The electron affinity of MgAg2GeTe4 (I-42m) is to be brought to 4.622 eV, within 0.060 eV, by varying the thickness of a film with (100) faces. Each run is a WC calculation in GPAW 26.7.0. Structures had been relaxed with HSE06 before these calculations. Runs are possible only at the following settings: 6.3, 9.5, 12.7 and 15.8 Å.

Starting at 6.3 Å, the result is 3.984 eV. Since the first run sat at one end of the range and came out too low, only the settings on the opposite side are left. 12.7 Å is next and gives 4.983 eV. With the target between the results at 6.3 Å and 12.7 Å, the next setting is 9.5 Å, giving 4.630 eV. This lies within the tolerance of the target, so no further run is needed. Total: three runs.